We're looking among 13 crystals that contain selenium for one with a formation energy of -0.534 eV/atom, give or take 0.030 eV/atom. Each candidate is calculated with PBE+D3 in CP2K, one after the other. The mean atomic mass of every candidate is known in advance, so here it is.

| candidate | mean atomic mass (u) |
|---|---|
| BaLi4Se2I2 (P4/mmm) | 64 |
| Ga2TeSe (R3m) | 87 |
| Mg2Cd2Te3Se (C2) | 92 |
| Sn2TeSeS2 (P3m1) | 85 |
| BiSbSe3 (Cm) | 114 |
| Ag2TeSe (R-3m) | 106 |
| Bi6TeSe5 (P3m1) | 148 |
| Sb2Se3 (Pnnm) | 96 |
| Zn6TeSe3S2 (C2) | 68 |
| Sn3Se2S4 (P3m1) | 71 |
| Al2SeS (R3m) | 41 |
| Zn2Cd2SeS3 (Pm) | 66 |
| BiSbSe2Cl2 (P2_1/m) | 93 |

Earlier results for crystals that contain selenium show that those with a higher mean atomic mass mostly have a higher formation energy. That gives us a way to choose the next candidate. The first candidate is Sb2Se3, which gives -0.197 eV/atom. The value is above the target, so we move to Sn3Se2S4, with its lower mean atomic mass of 71 u. It gives -0.393 eV/atom. A linear estimate from the last two results points to a mean atomic mass of roughly 53 u. So we take BaLi4Se2I2, whose mean atomic mass is 64 u, and get -1.446 eV/atom. Fitting a straight line through the last two results gives a mean atomic mass near 70 u. We pick Zn6TeSe3S2, at 68 u, the nearest one left, and get -0.738 eV/atom. Think of it as an interval on the number line, from 68 u to 71 u. That's where the mean atomic mass ought to be, given the results and the rule behind the search. Every untried candidate lies outside it. The nearest point we actually reached is Sn3Se2S4, at -0.393 eV/atom, so the search ends there.